Aim of these runs: find the share of Se replaced by S at which the mean nearest-neighbour distance of CsYHgSe3 (Cmcm) comes to 2.7581 Å within 0.0060 Å. Method: vdW-DF-cx, program: SIESTA 5.4.2. The settings available to me are 0, 16.7, 50, 83.3 and 100 %, and no others.

At 50 % the first run gives 2.7714 Å.

Too high. With a single run I cannot tell the direction, so I make a second run at 83.3 %, which gives 2.7417 Å.

Neither 50 % nor 83.3 % gets within the tolerance of the target, although 2.7581 Å lies between their results and no setting lies between them. I record 50 % as closest, at 2.7714 Å. By linear interpolation, 2.7581 Å would be reached at about 65 %.